# InSb (zinc blende): determination of the biaxial strain in the (110) plane that yields a target volume per atom

It is to be determined at which biaxial strain in the (110) plane the volume per atom of InSb (zinc blende) reaches 33.059 Å³, within 0.070 Å³. This is answered by calculations with LDA in VASP 6.6.1. Calculations can be performed only at -1.6, -0.8, 0, +0.8 and +1.6 %.

A first calculation at +1.6 % yields 34.386 Å³. The value obtained so far is too high. Since stretching a crystal usually gives it more volume, the next run is made with 0 %, which gives 33.688 Å³. The last two runs are joined by a straight line, which meets the target at roughly -1.44 %. A run at -1.6 %, the nearest available setting, yields 33.035 Å³. With this result inside the tolerance, the search is complete after three runs.